## Finding the strain along [100] under uniaxial stress at which WMoO6 (P4/n) reaches a target band gap

Calculations with HSE06@PBE in GPAW are used to determine the strain along [100] under uniaxial stress at which the band gap of WMoO6 (P4/n) equals 2.459 eV, within a tolerance of 0.020 eV. The calculations use structures that had previously been relaxed with PBE. The setup permits calculations at -2.25, -1.5, -0.75 and 0 %, and no other values can be chosen.

Starting at 0 %, the value comes out as 2.156 eV. An extreme setting was tried first. Its result falls short of the target, which leaves settings on one side only. Next: -1.5 %, with 2.378 eV. From the last two runs, a linear estimate gives about -2.05 %. The next run is made at -2.25 %, the setting closest to it, with the result 2.466 eV. With this value the target of 2.459 eV is met within the tolerance, and the search is finished.